## On the strain along [100] under uniaxial stress required for a given volume per atom of TiTaSi4 (F222)

This problem asks for the strain along [100] under uniaxial stress that brings the volume per atom of TiTaSi4 (F222) to 14.06 Å³, within 0.02 Å³. Each run is a PBEsol calculation in SIESTA. The settings for which runs can be made are limited to 0, +1.5, +3 and +4.5 %. Values between or beyond these cannot be calculated.

Starting at +3 %, the calculation gives 14.37 Å³. The result so far is too high, and since stretching a crystal usually gives it more volume, the setting 0 % is the appropriate next step. It gives 14.07 Å³. This lies within the tolerance of the target value, and no further runs are needed.